**TiW (CsCl type): setting the strain normal to the plane by varying the biaxial strain in the (001) plane**

For TiW (CsCl type), the biaxial strain in the (001) plane is sought at which the strain normal to the plane comes to -1.307 % (within 0.100 %). Calculations with PBE in CP2K 2026.2 were used for this. Apart from -1, -0.5, +0.5 and +1 %, no settings are accessible to the runs.

A first calculation was made at -1 %, giving 1.467 %.

The value so far is too high. Since a crystal that is stretched in a plane usually gets thinner across it, the next run uses +0.5 %, which gives -0.649 %.

From a straight line through the two most recent results, the target should be met near +0.97 %. The run was made at +1 %, the nearest possible setting, giving -1.342 %.

That lies within the tolerance, and no further runs were needed.